This search looks for the biaxial strain in the (010) plane that brings the in-plane stress of ScAlN2 (C2/m) to 8.371 GPa, to within 0.900 GPa, using LDA in SIESTA. Runs are available at -1.6, -0.8, +0.8 and +1.6 % and at no other settings.

At -1.6 %, the opening run comes out at -9.388 GPa. It is known that more stretching needs more tensile stress. Since the value found so far is too low, the search shifts accordingly to -0.8 %, where the result is -4.547 GPa. A linear estimate from the last two runs points to roughly +1.33 %, so the next run uses the nearest available setting, +1.6 %, and yields 8.452 GPa. This result is close enough to the target of 8.371 GPa, and the search stops.

Taken together, the calculations described so far appear in the following table in the order in which they were run.

```
strain (%)  in-plane stress (GPa)
-1.6                       -9.388
-0.8                       -4.547
1.6                         8.452
```